# Elastic constant C11 across a set of crystals of space group P3m1

Among 11 crystals of space group P3m1, a crystal with an elastic constant C11 within 9.0 GPa of 270.4 GPa is sought. Each candidate is calculated in turn with MACE-MPA-0, using MACE.

For each candidate, the volume per atom from earlier calculations is given in the table.

\begin{tabular}{lr}
\hline
candidate & volume per atom (Å³) \\
\hline
NiPtSi & 13.758 \\
AlCuAg & 15.218 \\
Ti2TaWN4 & 10.042 \\
In3Cu2Au4Pd3 & 20.149 \\
AlGaInN3 & 12.577 \\
Si3Sn & 23.956 \\
Si12Sn3C & 21.294 \\
GaIn5SbAs5 & 29.732 \\
Ga2InBSb4 & 28.331 \\
BaSrVSnO6 & 15.621 \\
AlGa5As5P & 23.205 \\
\hline
\end{tabular}

Among crystals of space group P3m1, a larger volume per atom has mostly gone with a lower elastic constant C11 in earlier results, and the search uses this as a guide. For the first candidate, AlCuAg, the elastic constant C11 comes out as 135.3 GPa. This lies below the target. With its smaller volume per atom of 12.577 Å³, AlGaInN3 is calculated next and gives 292.0 GPa. From a straight line through the two latest results, the target corresponds to a volume per atom of roughly 12.941 Å³. Among the remaining crystals, NiPtSi (13.758 Å³) is closest. Its result is 266.8 GPa. This crystal satisfies the tolerance and is the one looked for, and the search concludes after three runs.